Goal: the biaxial strain in the (0001) plane where TaWMoN3 (R3)'s maximum zone-centre phonon frequency without LO shift comes to 540.63 cm⁻¹, within 2.00 cm⁻¹. Calculations are done with PBE in the unnamed code. The choice of setting is limited to -1.5, -0.75, 0, +0.75 and +1.5 %.

The calculation at +1.5 % comes first. It gives 519.84 cm⁻¹. The first value was too low, and it came from an end setting. Only one direction is open. The next run uses 0 % and gives 540.33 cm⁻¹. This meets the target 540.63 cm⁻¹. No further runs are needed.